At which biaxial strain in the (0001) plane does the mean nearest-neighbour distance of AlIn2Sb2As (P3m1) reach 2.626 Å, within 0.002 Å? Calculations with PBEsol in VASP 6.6.1 answer this. Calculations can only be carried out at the following settings: -1.2, 0, +1.2 and +2.4 %.

A first run is made at 0 %, and it gives 2.639 Å. The value so far is too high. Since stretching a crystal usually moves its atoms apart, the next setting to try is -1.2 %, which gives 2.627 Å. This meets the target of 2.626 Å within the tolerance, and the search ends.